# Which of the point defects in crystals that contain arsenic has the wanted change in volume per atom

The target was a change in volume per atom of 1.740 %, within 0.200 %, and the candidates were 12 point defects in crystals that contain arsenic. I calculated them one at a time with PBEsol in the unnamed plane-wave code.

Values of distance to the site's neighbours for all candidates were available from earlier calculations, as follows:

| candidate | crystal structure | defect | mean distance to neighbours (Å) |
|---|---|---|---|
| In7As4P3 | R3 | Te-doped, cell of 28 atoms | 2.88 |
| AlInAs2 | I-42d | 25% Pb | 2.79 |
| Al2GaInSbAs3 | P1 | 25% Ge | 2.47 |
| Al5GaAs2P4 | P3m1 | Si-doped, cell of 48 atoms | 2.36 |
| Al3In2As5 | Imm2 | Sn-doped, cell of 30 atoms | 2.66 |
| In6SbAsP4 | C222 | Pb-doped, cell of 24 atoms | 2.77 |
| ZrHfSbAs | P6_3mc | Nb-doped, cell of 32 atoms | 2.75 |
| Ga2In6As7P | Pm | Te-doped, cell of 32 atoms | 2.87 |
| Al4Ga2As3P3 | P3m1 | Si-doped, cell of 48 atoms | 2.34 |
| Al4AsP3 | Amm2 | S-doped, cell of 48 atoms | 2.44 |
| ScMnAsO | P4/nmm | Hf-doped, cell of 32 atoms | 2.09 |
| AlIn4As2P3 | R3m | 6.25% Zn | 2.42 |

In earlier results for point defects in crystals that contain arsenic, the change in volume per atom was mostly larger when the distance to the site's neighbours was larger, which I used to pick the next candidate. The first candidate was Te-doped In7As4P3, and its change in volume per atom came out as 2.692 %. Since the value was too high, I went for Nb-doped ZrHfSbAs, with a smaller distance to the site's neighbours of 2.75 Å. It came out at -0.676 %. Joining the last two results with a straight line gave about 2.84 Å for the distance to the site's neighbours needed. I picked Te-doped Ga2In6As7P (2.87 Å), the nearest one left, and got 2.329 %. From a linear estimate based on the last two results, the target corresponded to a distance to the site's neighbours of roughly 2.85 Å. The closest remaining candidate was AlInAs2 with 25% Pb, at 2.79 Å, which gave 2.558 %. The step to AlInAs2 with 25% Pb led away from the target, against expectation, so the distance to the site's neighbours did not tell the whole story. The search continued. Since the value was too high, I went for Pb-doped In6SbAsP4, with a smaller distance to the site's neighbours of 2.77 Å. It came out at 1.877 %. The result was within the tolerance, so the search among the crystals ended here after five runs.